Our question concerns Ti3SiO8 (C2/m): which biaxial strain in the (001) plane yields a mean nearest-neighbour distance of 1.845 Å within 0.001 Å? We proceed by running PET-OMat-S+D3(BJ) calculations in UPET. Calculations are available only at -2, -1, 0, +1 and +2 %, so the answer has to be one of these settings.

A first calculation at 0 % yields 1.856 Å. At present the result is too high. We know that stretching a crystal usually moves its atoms apart, and this points towards −2 %. That setting gives 1.845 Å. That is close enough to 1.845 Å, and the search stops after two runs.